CO2 (P6_222): the pressure is sought at which the volume per atom equals 7.89 Å³ within 0.02 Å³. Runs use r2SCAN in VASP. The available settings are limited to 0, 3, 6, 9 and 12 GPa.

The search begins at 0 GPa, with a result of 8.07 Å³. Current result: too high. Because pressure lowers the volume per atom, the search moves to 3 GPa. Result: 7.98 Å³. A straight line through the last two runs reaches the target at about 6.0 GPa. The nearest available setting, 6 GPa, gives 7.90 Å³. The target was 7.89 Å³. This result is within tolerance, and the search stops here.